## Selecting a crystal by effective hole mass among crystals that contain magnesium

Task: among 13 crystals that contain magnesium, find one with an effective hole mass of 2.236 mₑ (tolerance 0.080 mₑ). Method: PBE+D3(BJ), in GPAW, one candidate per run. All structures were first relaxed with PBEsol.

Values of band gap from earlier calculations are as follows.

```
candidate           band gap (eV)
Mg6Cd2Se3S5 (P3m1)          1.429
MgZnHgTe3 (P3m1)            0.567
Mg3CdTe4 (Cm)               1.835
MgZnCd2Se4 (Amm2)           1.092
Mg2GeH2O5 (Imm2)            3.812
MgZnGe2O6 (R3)              3.023
Mg2PCl (P-6m2)              1.241
MgZnGeSnO6 (R3)             2.438
MgZn2CdSe4 (P3m1)           1.029
MgPbS2 (Pmmn)               1.109
Mg2Cd2TeSe3 (P3m1)          0.999
Mg6P3BrCl2 (R32)            1.094
MgZnCd2Te4 (Cm)             1.128
```

Earlier results for crystals that contain magnesium show that those with a larger band gap mostly have a larger effective hole mass. This guides the choice among the candidates. Run 1, Mg3CdTe4: 0.346 mₑ. Too low, so a crystal with a larger band gap is next: MgZnGe2O6, with band gap 3.023 eV. It gives 2.220 mₑ. The result matches the target 2.236 mₑ, so this is the crystal looked for. The search stops after two runs.